Search over biaxial strain in the (001) plane for a target volume per atom of Nb2SiC (P4/mmm)

I wanted to find the biaxial strain in the (001) plane at which the volume per atom of Nb2SiC (P4/mmm) reaches 14.45 Å³, within 0.05 Å³, using MACE-MPA-0 calculations in MACE. The available settings are limited to -2, -1, 0, +1 and +2 %, and I have no runs at any other value.

Starting point: +1 %, result 14.21 Å³.

At this point the result is too low. I know that stretching a crystal usually gives it more volume, so the next setting to try is +2 %. It gave 14.44 Å³. The result lies within the tolerance of the target, so no further runs are needed.